In search of the right pressure: the volume per atom of BaHfAl2O6 (P4/mmm)

Calculations with revTPSS, performed in VASP, are used to locate the pressure at which BaHfAl2O6 (P4/mmm) has a volume per atom of 10.07 Å³, within 0.04 Å³. Within this study, a crystal can be computed at 0, 5, 10 and 20 GPa only.

A first calculation at 0 GPa yields 10.43 Å³. It is well established that pressure lowers the volume per atom. As the current result was too high, the setting 10 GPa was the sensible next choice, and it returned 9.98 Å³.

Since the target falls between the values found at 0 GPa and 10 GPa, a setting in between, 5 GPa, is tried next. The result is 10.19 Å³. Between the neighbouring settings 5 GPa and 10 GPa, the results straddle 10.07 Å³, and neither is close enough to count as a success. Of the two, 10 GPa comes nearer, giving 9.98 Å³. A linear estimate places the target at roughly 7.9 GPa.